### Finding the biaxial strain in the (10-10) plane that gives HfTaV4N6 (P3m1) a chosen density of states near the Fermi level

The question here is which biaxial strain in the (10-10) plane brings the density of states near the Fermi level of HfTaV4N6 (P3m1) to 0.631 states/eV per atom, with a tolerance of 0.005 states/eV per atom. The runs were done with r2SCAN in VASP. The set of possible settings is limited to -2.4, -1.6, -0.8 and 0 %.

At 0 %, the first result is 0.698 states/eV per atom. Since the first run already used a setting at the edge of the range and gave too high a value, only one direction is left. The run with -1.6 % gives 0.633 states/eV per atom. That is within the tolerance, which ends the search after two runs.